Among 10 crystals of space group P3m1, we look for one with an elastic constant C11 of 164.1 GPa, within 5.0 GPa. The elastic constant C11 is calculated with PET-OMAD-S using UPET, for one candidate after another. We begin with what is already known. Earlier calculations provide the volume per atom for every candidate, and these values are collected here.

```
candidate    volume per atom (Å³)
In6Sb4AsP                   31.90
Pb4TeSe2S                   36.00
CdPbSe2                     32.85
Nb2Si4Ge3C3                 16.38
TaNb2MoC2                   13.34
Zn3CdSeS3                   21.25
GaB2SbAs2                   17.95
Al6SbAs2P3                  22.52
AlB2SbP2                    16.51
TaGeSnC                     17.96
```

In earlier results for crystals of space group P3m1, the volume per atom and the elastic constant C11 have mostly moved in opposite directions, so that a larger volume per atom usually means a lower elastic constant C11. We follow this pattern when choosing the next candidate.

1. For the first candidate, TaNb2MoC2, the elastic constant C11 is 397.9 GPa.
2. Too high. In6Sb4AsP, with a larger volume per atom of 31.90 Å³, comes next. It yields 77.9 GPa.
3. As the value falls short of the target, a crystal with a smaller volume per atom is chosen next. This is Al6SbAs2P3, at 22.52 Å³, and the result is 116.3 GPa.
4. That is too low, so the next candidate should have a smaller volume per atom: GaB2SbAs2, at 17.95 Å³. It gives 165.6 GPa.

That is close enough to 164.1 GPa, and the search ends with this crystal.